Among 13 crystals of space group P1, one with a density of 2.42 g/cm³ to within 0.40 g/cm³ is sought. Candidates are calculated one after another, using PBEsol in VASP.

The following table lists the mean atomic mass, already known, for each candidate.

```
candidate      mean atomic mass (u)
Cs8Sn3Pb5Br24                 109.3
K2GaCl6                        40.1
Si3Ge5                         55.9
ScAl2As3                       53.9
GeSb2Te4                      118.1
K8Ta5Nb3O24                    47.0
Ga3Au10Sn3                    158.4
ScAlH6                          9.7
Sc5Al11N16                     23.3
InP4                           47.7
NaScTe2                        80.8
Zn3In2Au3                     127.1
Tl                            204.4
```

Among crystals of space group P1, a higher mean atomic mass has in earlier results mostly gone with a higher density, and the choice is made accordingly.

NaScTe2 is calculated first. Its density is 5.08 g/cm³. This is above the target, so a crystal with a lower mean atomic mass is taken next: K2GaCl6, with a mean atomic mass of 40.1 u. It gives 2.65 g/cm³. The result agrees with the target of 2.42 g/cm³ within the tolerance, and this crystal is therefore the one that was sought.